## Finding the share of Se replaced by S that gives LiIn2BiSe2 (I-4m2) a chosen Debye temperature

Let's find the share of Se replaced by S at which the Debye temperature of LiIn2BiSe2 (I-4m2) hits 182 K, within 1 K. We use the unnamed code with r2SCAN for each run. The settings we can run are 0, 25, 50, 75 and 100 %, and those are the only ones available to us.

First we try 50 %. The result is 186 K.

The value is above the target, and one point doesn't show us the direction. A second run at 25 % gives 182 K.

Close enough, so no further runs are needed.